A crystal with a substitution energy of -0.45 eV, to within 0.03 eV, is to be found among 9 vanadium-doped crystals that contain molybdenum. Each candidate is calculated in turn with PET-OMat-S in UPET 0.3.1.

The distance to the site's neighbours of each candidate, known from earlier calculations, is listed in the following table.

```
candidate,crystal structure,defect,mean distance to neighbours (Å)
WMoN2,P-3m1,"V-doped, cell of 36 atoms",2.150
W2MoSi6,C222,"V-doped, cell of 36 atoms",2.592
Mo,bcc,"V-doped, cell of 32 atoms",2.719
TiMoCN,P3m1,"V-doped, cell of 36 atoms",2.158
CrW2MoN4,P-3m1,"V-doped, cell of 32 atoms",2.126
MoB2,R-3m,"V-doped, cell of 24 atoms",2.313
CrMo3N4,P-3m1,"V-doped, cell of 32 atoms",2.101
CoMoSi,half-Heusler,"V-doped, cell of 24 atoms",2.368
TiAl6Mo,C2/m,"V-doped, cell of 48 atoms",2.782
```

Among vanadium-doped crystals that contain molybdenum, a larger distance to the site's neighbours has mostly been found together with a higher substitution energy in earlier results, and the selection was guided accordingly.

First, V-doped TiAl6Mo is calculated, giving a substitution energy of 0.09 eV. Since the value is too high, a candidate with a smaller distance to the site's neighbours is chosen. V-doped W2MoSi6 (2.592 Å) gives -0.85 eV. A straight line through the last two results puts the target at a distance to the site's neighbours of about 2.673 Å. Of the remaining candidates, V-doped Mo comes closest with 2.719 Å, and it gives -0.46 eV. The target -0.45 eV is thereby met, so this crystal was taken as the one looked for.